We search 13 crystals of space group P4/mmm for an elastic constant C33 of 294.34 GPa. The tolerance is 10.00 GPa. Candidates are calculated one after the other with PET-OMat-S in UPET 0.3.1.

Earlier calculations provide the following values of mean nearest-neighbour distance.

```
candidate	mean nearest-neighbour distance (Å)
GeSnTeS	2.9428
TaNbRu2	2.7227
In4CuPd	2.7791
Al2SbAs	2.7723
Fe2CoNi5	2.4783
Al5PtW2	2.7270
ZrGeN2	2.3009
Cd3SnTe2S2	2.8787
MnFe2Ni9	2.4867
TaRh6W	2.7226
LaPd2As2	2.7265
Ca2SnPCl3	2.8217
Nb3Al5	2.7836
```

The choice follows a trend from earlier results for crystals of space group P4/mmm: where the mean nearest-neighbour distance is larger, the elastic constant C33 is mostly lower.

We start with TaNbRu2. It gives 310.79 GPa. This is too high, so a crystal with a larger mean nearest-neighbour distance is next: Al2SbAs, with 2.7723 Å. It gives 134.25 GPa. A linear estimate from the last two results points to a mean nearest-neighbour distance near 2.7273 Å. The closest remaining candidate is Al5PtW2 (2.7270 Å). Its result is 293.48 GPa. It meets the target within the tolerance. The search ends after three runs.